## Finding the biaxial strain in the (001) plane that gives Ga8SbAs6P (Pmm2) the wanted band gap

The question for this entry: at which biaxial strain in the (001) plane does the band gap of Ga8SbAs6P (Pmm2) reach 0.330 eV, within 0.003 eV? We answer it with PBEsol calculations in VASP. Runs are possible only at -2, -1, 0 and +1 %.

At 0 % the result is 0.311 eV. That is too low, and a single run does not tell us which way to go, so we make a second run at -1 %. It gives 0.330 eV. The result lies within the tolerance, and we stop the search at this point.